I wanted to find the biaxial strain in the (001) plane at which MgCu2SiS4 (I-42m) had a band gap of 2.05 eV, to within 0.01 eV, and ran r2SCAN calculations in the unnamed code to find it. Only the settings 0, +0.75, +1.5 and +2.25 % were available for runs, so I could not check anything in between.

My first run was at 0 %. It gave 2.12 eV. The result from the first run, made at an end setting, was too high. Because no setting existed past that end, the search could only continue in one direction, and +0.75 % gave 2.08 eV. Drawing a straight line through the last two results put the target at roughly +1.31 %, so I ran the closest available setting, +1.5 %. It gave 2.05 eV. With that run inside the tolerance, the search was complete after three runs.

The runs described above, in the order they were made, were as follows:

```
strain (%)  band gap (eV)
0                    2.12
0.75                 2.08
1.5                  2.05
```